Searching crystals of space group P-6m2 for a target density of states near the Fermi level

Search over 9 crystals of space group P-6m2 for a density of states near the Fermi level of 0.28 states/eV per atom within 0.03 states/eV per atom. Method: PBEsol in Quantum ESPRESSO, one candidate per run. Structures: relaxed with rev-vdW-DF2 before these calculations.

Each candidate's mean atomic mass is known beforehand and given below.

| candidate | mean atomic mass (u) |
|---|---|
| VMoP2I2 | 77.11 |
| Ga2BSbN4 | 41.01 |
| ScGa2BN4 | 31.41 |
| WPCl | 83.42 |
| MoAsBr | 83.59 |
| WPH | 71.94 |
| PtMoTe4 | 133.57 |
| WPF | 77.94 |
| MgCdTe2 | 97.98 |

Guide: for crystals of space group P-6m2, earlier results show a higher density of states near the Fermi level mostly where the mean atomic mass is higher.

First: ScGa2BN4, giving 0.20 states/eV per atom.

Too low. Next is Ga2BSbN4, whose mean atomic mass is higher (41.01 u). Result: 0.24 states/eV per atom.

Too low, hence WPH, with mean atomic mass 71.94 u, which is higher. It gives 0.28 states/eV per atom.

The result meets 0.28 states/eV per atom within the tolerance, and this crystal is the one looked for.